# Which of the crystals that contain caesium has the wanted minimum direct gap

Which crystal, of 12 crystals that contain caesium, reaches a minimum direct gap of 3.459 eV, within 0.200 eV? Candidates are calculated singly with HSE06@PBE in GPAW 26.7.0. The structures used here are PBEsol relaxations. Each candidate's mean atomic mass, known beforehand, is given below.

| candidate | structure | mean atomic mass (u) |
|---|---|---|
| CsRbLiInCl6 | F-43m | 55.28 |
| Cs2TlBiCl6 | Fm-3m | 89.19 |
| Cs2HfI6 | Fm-3m | 133.97 |
| Cs2Tl2I3Cl3 | R3m | 116.16 |
| Cs2AgAsCl6 | Fm-3m | 66.13 |
| Cs3GaCl6 | Fm-3m | 68.12 |
| CsMgBr3 | P6_3/mmc | 79.39 |
| Cs2Sn2Br3Cl3 | P4mm | 84.93 |
| CsClO3 | R3m | 43.27 |
| CsAgF2 | P4/mmm | 69.69 |
| CsO | Immm | 74.45 |
| CsRbHfF6 | P3m1 | 56.76 |

In earlier results for crystals that contain caesium, mean atomic mass and minimum direct gap mostly move in opposite directions. A candidate with a higher mean atomic mass is therefore expected to have a smaller minimum direct gap.

1. For CsRbLiInCl6, the first candidate, the minimum direct gap comes out as 4.351 eV.
2. The last result is too high. A higher mean atomic mass points to Cs2AgAsCl6 (66.13 u), which gives 3.321 eV.

A match. Search finished after two runs.